Of 14 crystals of three elements, one was sought with a longitudinal speed of sound of 5.44 km/s, within 0.10 km/s. The longitudinal speed of sound was calculated candidate by candidate, using LDA in GPAW. The mean nearest-neighbour distance of each candidate was already known from earlier calculations:

| candidate | mean nearest-neighbour distance (Å) |
|---|---|
| HfAlCu2 (Heusler) | 2.632 |
| GaInAs2 (P-4m2) | 2.493 |
| Cd3HgTe4 (P-43m) | 2.767 |
| CuBTe2 (I-42d) | 2.319 |
| Zr4PN3 (Pm-3m) | 2.357 |
| AlFe2Sn (Heusler) | 2.538 |
| In3Sb2P (Imm2) | 2.613 |
| Ga3InSb4 (P-43m) | 2.647 |
| Ba2PI (R-3m) | 3.257 |
| ScTaO4 (I-4m2) | 1.971 |
| SiGe2Pb (P-4m2) | 2.489 |
| Y4P3S (Pm-3m) | 2.759 |
| BaGeO3 (cubic perovskite) | 2.103 |
| ScPdSb (half-Heusler) | 2.697 |

Earlier results for crystals of three elements showed that those with a larger mean nearest-neighbour distance mostly had a lower longitudinal speed of sound. This guided the choice of candidates.

The search began with Cd3HgTe4. Result: 3.20 km/s.

Below target, so the search went to CuBTe2, whose mean nearest-neighbour distance of 2.319 Å is smaller. Result: 4.77 km/s.

Linear estimate from the last two results: target at a mean nearest-neighbour distance of about 2.128 Å. Closest remaining candidate was BaGeO3 (2.103 Å). Result: 6.96 km/s.

The search ended without a match. The results so far and the rule guiding the search indicated that the wanted crystal should have a mean nearest-neighbour distance between 2.103 Å and 2.319 Å, but none of the untried candidates fell in that range. The closest result was that of CuBTe2, at 4.77 km/s.